### Steering the mean nearest-neighbour distance of Ti8CN3 (C222) with the biaxial strain in the (001) plane

Which biaxial strain in the (001) plane puts the mean nearest-neighbour distance of Ti8CN3 (C222) at 2.067 Å, allowing 0.002 Å either way? Runs with LDA in SIESTA 5.4.2 provide the answer. The calculations could be run only at 0, +1.2, +2.4 and +3.6 %.

At 0 %, the first calculation yields 2.034 Å. The result is too low. Basic physics says that stretching a crystal usually moves its atoms apart. This makes +2.4 % the sensible next setting. It returns 2.057 Å. The last two runs define a straight line. It hits the target at roughly +3.4 %. At +3.6 %, the nearest setting, the value is 2.068 Å. That is within the tolerance, so the search ends here.

The runs are gathered in the table that follows. Their order matches the order in which they were made.

<table>
<tr><th>strain (%)</th><th>mean nearest-neighbour distance (Å)</th></tr>
<tr><td>0</td><td>2.034</td></tr>
<tr><td>2.4</td><td>2.057</td></tr>
<tr><td>3.6</td><td>2.068</td></tr>
</table>